This report tracks a search for the thickness of a film with (001) faces that brings the surface energy of AlAu2 (I4/mmm) to 1.479 J/m² within 0.002 J/m², using PBEsol in the unnamed code. The available settings are limited to 4.4, 8.8, 13.1 and 17.5 Å.

We start at 17.5 Å and obtain 1.483 J/m². Since the first run, at an extreme setting, came out too high, settings on only one side are left. Next: 13.1 Å, giving 1.478 J/m². The target, 1.479 J/m², is met within tolerance. Search complete.